We seek a crystal with an elastic constant C33 of 188.62 GPa, within 9.00 GPa, among 13 crystals of space group P4/mmm. Each candidate is calculated in turn with PET-OMat-S, using UPET.

The table below lists the mean nearest-neighbour distance for each candidate. These values come from earlier calculations.

| candidate | mean nearest-neighbour distance (Å) |
|---|---|
| La2In8Co | 3.08 |
| Mn3Fe4Pt | 2.45 |
| Y3InN4 | 2.39 |
| PdRuMo2 | 2.59 |
| Sr2HfMnO6 | 2.13 |
| Ba2TiMnO6 | 2.16 |
| K2RuMoO6 | 2.10 |
| Al4GaCu5 | 2.60 |
| CsYHf2O6 | 2.21 |
| Fe2CoPd5 | 2.69 |
| CaHfAg2Sn4 | 3.13 |
| Ti2Al9W | 2.78 |
| Mg6Zn2GaN | 2.44 |

For crystals of space group P4/mmm, the elastic constant C33 has mostly decreased as the mean nearest-neighbour distance increased in earlier results. The choice of the next candidate follows this pattern. The search starts with CsYHf2O6, which gives 355.94 GPa. The value exceeds the target, so the search moves to a larger mean nearest-neighbour distance. The next candidate, Ti2Al9W, has 2.78 Å. It yields 157.91 GPa. Drawing a straight line through the two latest results gives a mean nearest-neighbour distance of roughly 2.69 Å. Among those left, Fe2CoPd5 lies nearest, at 2.69 Å. It yields 203.04 GPa. The search ends without a match. The results so far and the rule that guided the search put the mean nearest-neighbour distance of the wanted crystal between 2.69 Å and 2.78 Å. None of the untried candidates falls in that range. The closest result was that of Fe2CoPd5, at 203.04 GPa.